Using PBE in GPAW 26.7.0, candidates from 10 films with (110) faces that contain gold are calculated one after another to find a maximum atomic spin moment of 2.066 μB, within 0.100 μB. Earlier calculations give the density of states near the Fermi level of each candidate, as listed below.

<table>
<tr><th>candidate</th><th>crystal structure</th><th>film</th><th>DOS within 0.2 eV of the Fermi level (states/eV per atom)</th></tr>
<tr><td>NiAu2Pd(110)</td><td>P4/mmm</td><td>6.2 Å</td><td>1.280</td></tr>
<tr><td>MnAlAu2(110)</td><td>Heusler</td><td>6.8 Å</td><td>0.491</td></tr>
<tr><td>NiAu(110)</td><td>P4/mmm</td><td>10.4 Å</td><td>1.403</td></tr>
<tr><td>ZrMnInAu(110)</td><td>P4mm</td><td>9.8 Å</td><td>0.748</td></tr>
<tr><td>CoCuAuPt(110)</td><td>Pmm2</td><td>8.9 Å</td><td>0.827</td></tr>
<tr><td>VAu4(110)</td><td>I4/m</td><td>4.6 Å</td><td>0.798</td></tr>
<tr><td>MnCo2Au(110)</td><td>Pmm2</td><td>4.3 Å</td><td>0.914</td></tr>
<tr><td>CrAu4(110)</td><td>I4/m</td><td>13.8 Å</td><td>0.470</td></tr>
<tr><td>CoAu(110)</td><td>P4/mmm</td><td>3.9 Å</td><td>1.242</td></tr>
<tr><td>Ni2AuIr(110)</td><td>Pmmm</td><td>6.5 Å</td><td>1.524</td></tr>
</table>

For films with (110) faces that contain gold, earlier results point to a link: a higher density of states near the Fermi level usually comes with a smaller maximum atomic spin moment. The search uses this as a guide.

For CrAu4(110), the first candidate, the maximum atomic spin moment comes out as 3.408 μB.

The value lies above the target, so the search turns to a higher density of states near the Fermi level and takes CoCuAuPt(110), at 0.827 states/eV per atom. This gives 1.972 μB.

Thus the crystal being looked for is found after two runs.